Among 11 crystals of space group P-6m2, we search for one with a maximum zone-centre phonon frequency without LO shift of 153 cm⁻¹ within 20 cm⁻¹, calculating each candidate separately with PET-MAD-S 1.6 in UPET.

Earlier calculations give the following values of bulk modulus for the candidates.

```
candidate  bulk modulus (GPa)
BaLiSb                     30
AlRuWC                    243
InAg2Sb                    63
TiAl2Ag                    94
Zn2In3Ag3                  61
Zr4AlSiN2                 141
Ta2NbN3                   276
Ba2Cu2AsP                  57
Nb2Mo3N5                  255
LaPtSb                     83
BaInPt                     52
```

For crystals of space group P-6m2, a higher bulk modulus mostly goes with a higher maximum zone-centre phonon frequency without LO shift, as earlier results show. We use this to choose. A first calculation on InAg2Sb returns 185 cm⁻¹. Too high, then. Next is BaInPt, whose bulk modulus of 52 GPa is lower, and it yields 158 cm⁻¹. So BaInPt is the answer, with 158 cm⁻¹, found after two runs.